Target maximum zone-centre phonon frequency without LO shift within a set of crystals of space group P-6m2

This section searches 11 crystals of space group P-6m2 for one with a maximum zone-centre phonon frequency without LO shift of 308 cm⁻¹ within 20 cm⁻¹. Each candidate's maximum zone-centre phonon frequency without LO shift is calculated in turn with vdW-DF-cx, using SIESTA.

The mean nearest-neighbour distance of each candidate is known from earlier calculations and is listed below.

| candidate | mean nearest-neighbour distance (Å) |
|---|---|
| VInP2Br2 | 2.62 |
| GaBSbN | 2.04 |
| HfMoN2 | 2.19 |
| AlBSbN | 2.02 |
| ZnSiN2 | 1.82 |
| ZnFeO2 | 2.00 |
| WMoSe4 | 2.55 |
| NbPI | 2.68 |
| NbPBr | 2.59 |
| MgCuO2 | 2.02 |
| InBSbN | 2.13 |

Earlier results for crystals of space group P-6m2 show that those with a larger mean nearest-neighbour distance mostly have a lower maximum zone-centre phonon frequency without LO shift, and this guides the choice of candidates.

1. AlBSbN is taken first, and its maximum zone-centre phonon frequency without LO shift is 914 cm⁻¹.
2. This is too high, so a crystal with a larger mean nearest-neighbour distance comes next: NbPI, whose mean nearest-neighbour distance is 2.68 Å. It gives 289 cm⁻¹.

With this the search is complete after two runs: this is the crystal required.